### Target lattice parameter a of CdTiO3 (R-3) by varying the pressure

We searched for the pressure that brings the lattice parameter a of CdTiO3 (R-3) to 5.1910 Å within 0.0030 Å, using PET-OMAD-S in UPET. The possible settings are 0, 2, 4, 6 and 8 GPa, and no others.

A first calculation at 0 GPa yields 5.2311 Å.

The current value is too high. Pressure usually shortens the lattice parameters, so 2 GPa is the next choice, and it gives 5.2162 Å.

From a straight line through the last two runs, the estimate is 5.4 GPa. The run at 6 GPa, nearest to it, gives 5.1896 Å.

The result is within tolerance, which ends the search after three runs.